### A search over the shear strain between [001] and [100] for the mean nearest-neighbour distance of HfVRe (Imma)

The target is a mean nearest-neighbour distance of 2.6968 Å for HfVRe (Imma), with a tolerance of 0.0020 Å, and the setting to be varied is the shear strain between [001] and [100]. The calculations are done with PET-MAD-S 1.6 in UPET. It should be kept in mind that the runs are restricted to the settings 0, +1.5, +3 and +4.5 %.

The search begins at +1.5 %, where the result is 2.7229 Å. Because the result is too high and a single run cannot reveal the direction to take, a further calculation follows at +4.5 %. It gives 2.6967 Å. The value now agrees with the target of 2.6968 Å within the tolerance, and the search is complete after two runs. An interpolation between the calculated points suggests that the value of 2.6968 Å itself corresponds to about +4.49 %.